### Screening crystals of space group P-62m for a given effective electron mass

We search 9 crystals of space group P-62m for an effective electron mass of 0.534 mₑ, within 0.010 mₑ, calculating one candidate at a time with PBEsol in GPAW. The table lists the band gap of every candidate, taken from earlier calculations.

```json
[
  {"candidate": "BaLiP", "band gap (eV)": 0.67},
  {"candidate": "NaSrSb", "band gap (eV)": 0.96},
  {"candidate": "Rb5AgTe3", "band gap (eV)": 1.04},
  {"candidate": "K5NaSe3", "band gap (eV)": 1.17},
  {"candidate": "K5CuSe3", "band gap (eV)": 0.63},
  {"candidate": "K5LiSe3", "band gap (eV)": 1.41},
  {"candidate": "LiY3Se2S3", "band gap (eV)": 2.14},
  {"candidate": "Li18SbAs5", "band gap (eV)": 0.52},
  {"candidate": "Na5AgTe3", "band gap (eV)": 0.67}
]
```

For crystals of space group P-62m, previous calculations show a trend: the band gap and the effective electron mass mostly rise together. A larger band gap therefore suggests a larger effective electron mass.

The calculation for NaSrSb, the first candidate, gives 0.163 mₑ.

The result is below the target. We turn to LiY3Se2S3, whose band gap is larger at 2.14 eV, and obtain 0.549 mₑ.

To lower the result, we choose K5LiSe3, whose band gap of 1.41 eV is smaller. The calculation gives 0.287 mₑ.

No crystal meeting the condition was found in three runs. Taken together with the guiding rule, the results narrow the wanted band gap to the interval between 1.41 eV and 2.14 eV. The untried candidates all lie outside it, so the search ends. The closest value obtained was 0.549 mₑ, for LiY3Se2S3.